The task is to find the pressure at which SiO2 (C222_1) has a band gap of 7.65 eV, allowing a deviation of 0.02 eV. To do so, we perform calculations with HSE06 in the unnamed code. Only the settings 0, 1.5, 3 and 4.5 GPa are available for the calculations.

At 0 GPa, the calculated value is 7.38 eV. With the first run at an end of the range and its result too low, the remaining candidates lie on one side. 1.5 GPa is run next and gives 7.58 eV. The direction was correct, but the target has not yet been reached. Continuing to 3 GPa, we obtain 7.69 eV. The results for 1.5 GPa and 3 GPa bracket the target of 7.65 eV, and there is no setting between them. Neither result lies within the tolerance. The best we can report is 3 GPa, which gives 7.69 eV, together with a linear estimate of about 2.5 GPa for the setting that would meet the target.

The following table summarizes the runs discussed so far, arranged in the sequence in which they were performed.

| pressure (GPa) | band gap (eV) |
|---|---|
| 0 | 7.38 |
| 1.5 | 7.58 |
| 3 | 7.69 |